Our aim was to tune the strain along [010] under uniaxial stress until the volume per atom of GaAlN2 (Pmc2_1) came within 0.01 Å³ of 11.14 Å³. All runs were done in VASP 6.6.1 with PBE. Our choice was restricted to the settings we could actually run, which were -3, -2, -1 and 0 %.

We started at 0 % and got 11.19 Å³. So far the value is too high. We know that stretching a crystal usually gives it more volume, so the next step was -1 %, which gave 11.13 Å³. That is within the tolerance, so the search stops here.